Calculations with SevenNet-0+D3(BJ) in SevenNet were run to find the share of Al replaced by In that brought the shear modulus of GaAlN2 (P3m1) to 62 GPa within 2 GPa. No runs could be made outside the settings 0, 33.3, 66.7 and 100 %.

The first run, at 0 %, gave 100 GPa. Since the first run was already at the limit of the range and gave too high a value, the remaining settings all lay in one direction. 66.7 % was selected next. Result: 77 GPa.

Moving further in the same direction, a run at 100 % yielded 63 GPa. This satisfied the target value, 62 GPa, within the tolerance. The search was stopped after three runs.